# Picking one of the films that contain oxygen by its electron affinity

The aim is to find, among 12 films that contain oxygen, one with an electron affinity of 3.4 eV, to within 0.1 eV. Candidates are calculated one after another with PBE0@PBE, using GPAW. Before these calculations, the structures had been relaxed with PBEsol.

The band gap of each candidate is known from earlier calculations:

```
candidate       crystal structure                    film  band gap (eV)
GeO2(100)                P4_12_12                  10.0 Å          5.885
HfO2(100)                I4_1/amd                   6.0 Å          6.591
LiAlO2(11-20)                R-3m                   8.4 Å          5.927
HfMoO5(100)                Pmn2_1                   3.8 Å          4.914
SnO2(001)                       –  8 Å, Sn at the surface          2.873
RbSO2F(001)                P2_1/m                   6.8 Å          6.862
Al3GaO6(11-20)                R-3                   9.7 Å          5.688
AlHO2(010)                   Pnma                   4.3 Å          6.486
Si2N2O(010)                Cmc2_1                   8.3 Å          5.231
MgZnO2(010)                    Cm                   4.9 Å          4.646
BaSeO3(100)                P2_1/m                   8.9 Å          5.890
ZrHfO4(010)                    Pc                  10.1 Å          6.005
```

For films that contain oxygen, earlier results suggest that band gap and electron affinity move in opposite directions: a larger band gap usually means a smaller electron affinity. This is how the candidates are chosen.

For RbSO2F(001), the first candidate, the result is 0.9 eV.

Too low, so a smaller band gap is wanted next. HfMoO5(100), with 4.914 eV, gives 3.4 eV.

The result is within the tolerance. This is the crystal we were searching for.